Calculations with PBEsol, performed in Quantum ESPRESSO, are used to find the pressure at which Al2InF9 (P4/mmm) has a mean nearest-neighbour distance of 1.833 Å, allowing a deviation of 0.001 Å. Calculations are available only at the settings 0, 1.5, 3 and 6 GPa.

The search begins at 0 GPa, where the result is 1.862 Å. At this stage the value was too high. It is known that pressure usually brings the atoms closer together. The search therefore turned to 1.5 GPa, and the result was 1.854 Å.

A linear estimate from the last two results places the target near 5.4 GPa. The closest setting that can be used is 6 GPa, and it yields 1.833 Å. This is close enough to the target of 1.833 Å, and the search stops.

The complete sequence of runs is shown in the table that follows, from first to last.

```
pressure (GPa),mean nearest-neighbour distance (Å)
0,1.862
1.5,1.854
6,1.833
```